Finding a desired maximum zone-centre phonon frequency without LO shift among crystals of four elements

Target: a maximum zone-centre phonon frequency without LO shift of 221 cm⁻¹, within 30 cm⁻¹. Candidates: 11 crystals of four elements. Method: PBE+D4 in CP2K, one candidate per run. For each candidate, the mean nearest-neighbour distance is known from earlier calculations. The values are as follows.

| candidate | structure | mean nearest-neighbour distance (Å) |
|---|---|---|
| AlGaSbP | R3m | 2.4410 |
| AlIn2AsN2 | P3m1 | 2.1353 |
| GaBAsN | P-6m2 | 1.9011 |
| GaIn2SbAs2 | I-4m2 | 2.6161 |
| AlBAsN | P-6m2 | 1.8763 |
| AlGa2As2N | I-4m2 | 2.2526 |
| Rb3K3Ag2O2 | P4mm | 2.9359 |
| Al3InSb2As2 | Amm2 | 2.5605 |
| In4TeSe2S | P3m1 | 2.6869 |
| AlBBiAs | P3m1 | 2.2606 |
| InBAsN | P-6m2 | 2.0190 |

In earlier results for crystals of four elements, a lower maximum zone-centre phonon frequency without LO shift mostly comes with a larger mean nearest-neighbour distance. Candidates are chosen with this in mind.

1. For AlGa2As2N, the first candidate, the maximum zone-centre phonon frequency without LO shift is 476 cm⁻¹.
2. Too high, so a crystal with a larger mean nearest-neighbour distance is tried: GaIn2SbAs2, at 2.6161 Å, which gives 237 cm⁻¹.

The tolerance is met. The search is complete after two runs.